Calculations with PBE in PySCF 2.15.1 are used to establish the biaxial strain in its plane that gives TaSeS (single layer) a density of states near the Fermi level of 0.812 states/eV per atom, to within 0.004 states/eV per atom. Runs are limited to the following settings: 0, +1, +2 and +4 %.

The search is begun at 0 %, where 0.801 states/eV per atom is found. At the outermost setting used in the first run, the value came out too low, which leaves only the settings on one side. Of these, +2 % is taken next and gives 0.833 states/eV per atom. A linear estimate from the last two results places the target near +0.7 %. The closest setting available is +1 %, which yields 0.814 states/eV per atom. The result agrees with the target, 0.812 states/eV per atom, to within the tolerance. The search is therefore stopped.